We look for the share of Sn replaced by Ge that brings the density of states near the Fermi level of Sn (I4_1/amd) to 0.482 states/eV per atom, within 0.002 states/eV per atom, using PBEsol calculations in VASP 6.6.1. Only the settings 0, 25, 50, 75 and 100 % are available for runs.

Starting at 100 %, the result is 0.397 states/eV per atom. Since the first run sat at one end of the range and came out too low, only the settings on the opposite side are left. 75 % is next and gives 0.433 states/eV per atom. The last two runs give a linear estimate of about 41 %. At 50 %, the nearest available setting, the result is 0.443 states/eV per atom. The change was in the right direction but too small, so the next run is further on, at 25 %. It gives 0.477 states/eV per atom. Since the last step fell short, the search goes on to 0 %, which gives 0.481 states/eV per atom. This matches the target of 0.482 states/eV per atom within the tolerance, so the search ends after five runs.